This search determines the biaxial strain in the (11-20) plane that brings the band gap of GaP (wurtzite) to 1.456 eV (tolerance 0.020 eV). Each run is a vdW-DF2 calculation in SIESTA. Lattice parameters and atomic positions were fixed at the values from a PBEsol relaxation. Runs are available only at 0, +1.5, +3 and +4.5 %.

The first run, at +3 %, gives 1.134 eV.

Below target. A second point at +4.5 % is needed to see the direction and gives 0.782 eV.

A linear estimate from the last two runs puts the target near +1.6 %. The closest setting available is +1.5 %, and it yields 1.398 eV.

The step helped but did not suffice. At 0 %, further along, the result is 1.449 eV.

The result matches the target of 1.456 eV within the tolerance, so the search stops after four runs.

For reference, the runs are listed below in the order performed.

```
strain (%)  band gap (eV)
3                   1.134
4.5                 0.782
1.5                 1.398
0                   1.449
```